Sr2HfRuO6 (P4/mmm): finding the biaxial strain in the (100) plane that gives a chosen volume per atom

At what biaxial strain in the (100) plane does the volume per atom of Sr2HfRuO6 (P4/mmm) reach 13.011 Å³, within 0.020 Å³? Calculations with PBE in VASP 6.6.1 answer this question. The available runs are limited to -2.4, -1.6, -0.8 and 0 %.

At 0 %, the calculation yields 13.283 Å³. The current value is too high. Since stretching a crystal usually gives it more volume, the setting should move accordingly. The next run uses −1.6 %. Its value is 13.021 Å³. This meets the target of 13.011 Å³ within the tolerance. The search stops after two runs.